**Hunting for a particular band gap among crystals that contain indium**

We look for a crystal with a band gap of 1.454 eV, within 0.080 eV, among 10 crystals that contain indium, calculating one candidate after another with PBE+D3(BJ) in ABINIT 10.8.3. The structures used here come from an earlier relaxation with PBE, a different method from the one used for the values. Each candidate comes with a known mean atomic mass, listed here:

```
candidate          mean atomic mass (u)
In2AsP (R3m)                       83.9
Al3Ga2InP6 (P31m)                  43.4
AlIn5P2N4 (Cm)                     59.9
Al2GaIn3N6 (P31m)                  46.0
Al5InN6 (Cm)                       27.8
Al3Ga2InN6 (Cm)                    34.9
Al3GaIn2P6 (P31m)                  47.2
Al2Ga3InN6 (Cm)                    38.5
In2Pb2O5 (Ima2)                    80.4
In4SbAs2P (Pmm2)                   95.2
```

Previous results for crystals that contain indium suggest a useful rule: where the mean atomic mass is higher, the band gap is mostly smaller. The search makes use of this.

The search opens with Al3Ga2InN6, and the result is 2.042 eV. That is too high, so the next candidate should have a higher mean atomic mass: Al3GaIn2P6, with 47.2 u. It gives 1.548 eV. To bring the value down, the next choice has a higher mean atomic mass: AlIn5P2N4, at 59.9 u, giving 0.000 eV. Here the search runs out of candidates. The guiding rule and the figures gathered over three runs suggest that the crystal in question ought to have a mean atomic mass between 47.2 u and 59.9 u. None of the untried crystals falls within those bounds, however. The best result remains that of Al3GaIn2P6, at 1.548 eV.